Which of 9 crystals that contain oxygen has a band gap of 2.3 eV, within 0.1 eV? To answer this, we run PBE calculations in GPAW, one candidate at a time.

The following table shows the formation energy of the candidates, which earlier calculations provide.

```
candidate	structure	formation energy (eV/atom)
Sr2TiPbO6	P4mm	-2.355
BaHfSO2	P4mm	-2.778
Hf3WO8	Cmmm	-2.916
WSO6	R-3	-1.187
ZrO2	Pbcn	-3.427
HfGeSn2O8	P2/m	-2.049
RbLaRu2O6	P4/mmm	-1.655
MgTi2O5	Pmmn	-2.840
HfTi3O8	C222	-3.120
```

Earlier results for crystals that contain oxygen show that those with a higher formation energy mostly have a smaller band gap. I use this to guide the choice.

The first candidate is Hf3WO8, and its band gap is 0.0 eV. With the result below the target, we turn to a lower formation energy. The candidate ZrO2 has a formation energy of -3.427 eV/atom and gives 4.3 eV. A straight line through the last two results places the target at a formation energy of about -3.189 eV/atom. Of the remaining candidates, HfTi3O8 comes closest (-3.120 eV/atom), and it gives 2.3 eV. This matches 2.3 eV within the tolerance, so the search ends here after three runs.